**Screening films with (110) faces by electron affinity**

Candidates: 9 films with (110) faces. Target electron affinity: 2.656 eV, within 0.100 eV. Method: r2SCAN in VASP, one candidate at a time.

The band gap of every candidate is known from earlier calculations. It is listed below.

```
candidate     crystal structure             film  band gap (eV)
C(110)                  diamond  8.8 Å, H-capped            2.5
RbKIBr(110)              P4/mmm           13.8 Å            4.7
GaCuTe2(110)              I-42d            4.2 Å            1.5
CdZnS2(110)               I-42d            4.0 Å            2.8
ZnS(110)            zinc blende            5.7 Å            2.9
ZrSiO4(110)            I4_1/amd            9.4 Å            4.7
SiC(110)            zinc blende  6.2 Å, H-capped            2.9
SiN2(110)                  Pa-3            7.9 Å            0.8
GaSb(110)           zinc blende           11.0 Å            0.7
```

Earlier results for films with (110) faces show a trend. Those with a larger band gap mostly have a smaller electron affinity. This guides the choice.

C(110) is calculated first. It gives 0.606 eV. That is too low. The next candidate has a smaller band gap: SiN2(110), at 0.8 eV. It gives 4.867 eV. The linear estimate calls for a band gap near 1.7 eV. The closest remaining candidate is GaCuTe2(110), with 1.5 eV. The result is 3.662 eV. The target of 2.656 eV was not reached. The results point to a band gap between 1.5 eV and 2.5 eV for the wanted crystal. This follows from the rule that guided the search. No untried candidate has a band gap in that window. The best result was 3.662 eV, for GaCuTe2(110).